The aim is to find the pressure at which SnSeS (P3m1) has a lattice parameter a of 3.700 Å, to within 0.001 Å. Calculations were performed with LDA using GPAW. The search is restricted to the computed settings, namely 0, 0.5, 1 and 1.5 GPa.

A first calculation at 0 GPa gives 3.711 Å. As pressure usually shortens the lattice parameters, and the value obtained so far was too high, the search continued with 0.5 GPa. The result was 3.705 Å. A linear estimate from the last two results places the target near 0.92 GPa. The closest setting, 1 GPa, gives 3.700 Å. The search therefore ends, having required three runs in total.